Sought here is a crystal among 14 crystals that contain vanadium with a degree of spin polarisation near the Fermi level of 100 %, within 4 %. Values come from PBEsol in VASP, one candidate at a time. All crystal structures had been relaxed with PBE before these calculations.

Known values of mean atomic mass for the candidates are as follows.

```
candidate   structure  mean atomic mass (u)
VCo3N           Pm-3m                    48
VCrO3             R3c                    30
SrVCdO4          I4mm                    45
Sr2VO4         I4/mmm                    41
TaV2MoS6           R3                    57
V3Mn3Ga2N2      P-4m2                    49
VO2          P4_2/mnm                    28
Sc2V2SiGe        P4mm                    49
VTeO             Cmmm                    65
TaVSe5             Pm                    90
VMoO5            Amm2                    32
Ca2VSbO6         I4/m                    35
ZrVN2            Pmm2                    43
LaV2AgO6       P4/mmm                    44
```

Guiding the choice is a trend from earlier results for crystals that contain vanadium: those with a higher mean atomic mass mostly have a lower degree of spin polarisation near the Fermi level.

For VTeO, the first candidate, the degree of spin polarisation near the Fermi level is 75 %.

Too low. Turning to a lower mean atomic mass, the next candidate is TaV2MoS6 (57 u), which gives 47 %.

This time the rule fails: TaV2MoS6 moves away from the target, so more than mean atomic mass is at play. The search proceeds. Since the result falls short of the target, Ca2VSbO6 follows, with a lower mean atomic mass of 35 u, and yields 99 %.

Ca2VSbO6 meets the target of 100 % with 99 %, after three runs.